**Search over biaxial strain in the (001) plane for the maximum zone-centre phonon frequency without LO shift of Al5SbAs4 (I-4m2)**

Goal: find the biaxial strain in the (001) plane at which Al5SbAs4 (I-4m2) has a maximum zone-centre phonon frequency without LO shift of 380 cm⁻¹, within 1 cm⁻¹. We use PBEsol calculations in VASP. Values are available at -1, -0.5, 0, +0.5 and +1 %. Other settings have no entries.

Run 1 is at -0.5 %. The result is 377 cm⁻¹. This is too low. One run does not show which way to go, so a second run is made at 0 %. It gives 374 cm⁻¹. By a straight line through the last two points, the target lies at about -1.00 %. Nearest setting: -1 %. Result: 380 cm⁻¹. This is close enough to 380 cm⁻¹. The search is complete.